**Finding the pressure that gives CdNiO4 (Amm2) a target mean nearest-neighbour distance**

At what pressure does the mean nearest-neighbour distance of CdNiO4 (Amm2) come to 1.9454 Å, within 0.0020 Å? To find out, we ran PBE+D3(BJ) calculations in VASP at several settings. Runs are only possible at the following settings: 0, 5, 10 and 15 GPa.

Starting from 0 GPa, the result is 1.9609 Å.

Our current value is too high. Physics points the way here: pressure usually brings the atoms closer together. Following that, we moved to 5 GPa and obtained 1.9447 Å.

The result is within the tolerance, which completes the search after two runs.

An interpolation between the runs places the exact value of 1.9454 Å at about 4.78 GPa.